At which biaxial strain in the (001) plane does the maximum zone-centre phonon frequency without LO shift of SiO2 (I-42d) come to 1116.66 cm⁻¹, within 1.00 cm⁻¹? This question is addressed by PBEsol calculations performed with VASP 6.6.1. The settings considered here are limited to -1, 0, +1 and +2 %.

The first calculation, at -1 %, gives 1103.29 cm⁻¹. With the extreme setting yielding an insufficient value in the first run, the remaining candidates all lie on a single side. The subsequent calculation at +1 % returns 1117.07 cm⁻¹.

Agreement with 1116.66 cm⁻¹ is thus achieved within the tolerance, concluding the search after two runs. The interpolated setting for exactly 1116.66 cm⁻¹ is approximately +0.94 %.